### Search over strain along [001] under uniaxial stress for the density of HfTiNb2O8 (Cmm2)

Target for HfTiNb2O8 (Cmm2): density of 6.43 g/cm³, tolerance 0.01 g/cm³. The setting varied is strain along [001] under uniaxial stress. Calculations use PBEsol in VASP. Runs are possible only at -3, -1.5, 0, +1.5 and +3 %.

The starting run, at 0 %, yields 6.46 g/cm³. As stretching a crystal usually lowers its density, a value that is too high calls for a step toward +1.5 %. That run gives 6.43 g/cm³. This is within tolerance of the target, so the search ends.